We are looking for a crystal among 10 crystals that contain aluminium whose formation energy is -0.8987 eV/atom to within 0.0400 eV/atom. The formation energy is calculated for one candidate after another, using PBE in VASP 6.6.1. Earlier calculations already give the volume per atom of each candidate, as listed in the following table.

```
candidate    structure  volume per atom (Å³)
ScAlBN3           P3m1                 10.38
Sc2AlInN4         Cmmm                 11.18
Al5InFeAg3        P3m1                 17.70
AlNi2Sb           P4mm                 15.01
Al2GaIn2As5        R3m                 25.93
Al9CuAg2        P4/mmm                 16.35
Al4InP5            R3m                 21.89
La2YAlO6         P-6m2                 15.38
Al3Ga2BSb6        P3m1                 28.20
AlGa4Sb5           I-4                 30.05
```

Our choice was guided by earlier results for crystals that contain aluminium, which show that those with a larger volume per atom mostly also have a higher formation energy.

The first candidate is AlNi2Sb, and its formation energy comes out as -0.2099 eV/atom. Since we are above the target, we look for a smaller volume per atom. For ScAlBN3 it is 10.38 Å³, and the result is -0.9263 eV/atom. This crystal fulfils the target of -0.8987 eV/atom. It is the one we were looking for, found after two runs.